Thickness of a film with (11-20) faces as a handle on the band gap of ZnCdHgSe3 (P3m1)

For ZnCdHgSe3 (P3m1), the task is to tune the thickness of a film with (11-20) faces until the band gap is 1.7 eV to within 0.1 eV. The calculations were done with PBEsol in Quantum ESPRESSO 7.5. We can only run at 4.2, 6.3, 8.4 and 10.5 Å, which means the closest match among those is the best we can report.

First run: 10.5 Å, giving 0.9 eV.

That first value was too low, and because it came from the setting at the edge of the range, there's just one direction left to try. 6.3 Å came next and gave 1.2 eV.

That was a step in the right direction but too small. At 4.2 Å, further on, the result is 1.7 eV.

Good enough, as it's inside the tolerance, and the search ends there.

All of the runs mentioned so far are collected here, oldest first:

```
thickness (Å),band gap (eV)
10.5,0.9
6.3,1.2
4.2,1.7
```